The task is to find the share of S replaced by Se at which HfS2 (single layer) has a band gap of 1.189 eV, to within 0.030 eV. The calculations use PBE in VASP. Only 0, 16.7, 83.3 and 100 % can be chosen as settings for a run.

We start at 100 % and obtain 0.631 eV. With the first run at one end of the range giving too low a value, the search can only continue toward the other end. The next step is 16.7 %, which yields 1.170 eV. Since this lies within the tolerance, we stop here.